**Search for the biaxial strain in the (001) plane at which Ta3VO10 (Amm2) reaches a target strain normal to the plane**

At which biaxial strain in the (001) plane does the strain normal to the plane of Ta3VO10 (Amm2) reach −0.48 %, within 0.10 %? Calculations with PBEsol in the unnamed plane-wave code answer this. Runs are possible only at the following settings: -1.6, -0.8, +0.8 and +1.6 %.

The search starts at −1.6 %, with a result of 1.04 %. So far the result is too high, and because a crystal that is stretched in a plane usually gets thinner across it, the search moves to −0.8 %: 0.52 %. A straight line through the last two runs reaches the target at about +0.74 %. The nearest available setting, +0.8 %, gives −0.50 %. The result is within the tolerance, and the search stops.

Each run described above appears in the following table, in chronological order.

```
strain (%),normal strain (%)
-1.6,1.04
-0.8,0.52
0.8,-0.50
```